Objective: a volume per atom of 10.724 Å³ ± 0.010 Å³ for Co2PdPtO4 (P2/m), reached by adjusting the biaxial strain in the (010) plane. Method: PBE, run in VASP 6.6.1. No settings other than 0, +0.75, +1.5 and +2.25 % can be run.

A first run at 0 % gives a value of 10.531 Å³. Status: the value is too low. It is known that stretching a crystal usually gives it more volume. Setting +1.5 % lies on the side this indicates, and its result is 10.724 Å³. This is within tolerance of the target, and the search ends.